A longitudinal speed of sound of 6.605 km/s, within 0.100 km/s, is the target of this search among 10 crystals that contain oxygen. For each candidate, the longitudinal speed of sound is obtained from a separate MACE-MPA-0 calculation in MACE. The volume per atom of each candidate, known from earlier calculations, is listed below.

```json
[
  {"candidate": "BaBe3O4", "structure": "P-62c", "volume per atom (Å³)": 11.102},
  {"candidate": "InAg7O4", "structure": "C2/m", "volume per atom (Å³)": 19.020},
  {"candidate": "Na2Li2TaNb3O12", "structure": "R3", "volume per atom (Å³)": 11.900},
  {"candidate": "LaYAu2O4", "structure": "P-6m2", "volume per atom (Å³)": 18.291},
  {"candidate": "Sr2FeBiO6", "structure": "Fm-3m", "volume per atom (Å³)": 13.862},
  {"candidate": "VGeO4", "structure": "Cmmm", "volume per atom (Å³)": 10.081},
  {"candidate": "LiTa2AgO6", "structure": "R-3", "volume per atom (Å³)": 11.799},
  {"candidate": "CdBi2O6", "structure": "P4_2/mnm", "volume per atom (Å³)": 14.681},
  {"candidate": "HfSi2SnO8", "structure": "Immm", "volume per atom (Å³)": 10.211},
  {"candidate": "Y2Ti4AgAuO12", "structure": "Pm", "volume per atom (Å³)": 12.201}
]
```

Among crystals that contain oxygen, earlier results show that the longitudinal speed of sound is mostly lower where the volume per atom is larger. The candidates are chosen with this in mind.

For Na2Li2TaNb3O12, the first candidate, the calculated longitudinal speed of sound is 5.613 km/s. This result is below the target, so a crystal with a smaller volume per atom is taken next: VGeO4, whose volume per atom is 10.081 Å³. It gives 7.576 km/s. Drawing a straight line through the last two points, the target should sit near a volume per atom of 10.981 Å³. BaBe3O4 is nearest among those left, with 11.102 Å³, and comes out at 7.131 km/s. The last result exceeds the target. A candidate with a larger volume per atom is therefore calculated: LiTa2AgO6 (11.799 Å³), which yields 5.626 km/s. The search was concluded without a match after four runs. Based on the results obtained and the rule used to guide the search, the sought crystal is expected to have a volume per atom between 11.102 Å³ and 11.799 Å³, but none of the untried candidates falls within this range. The closest result was obtained for BaBe3O4, with 7.131 km/s.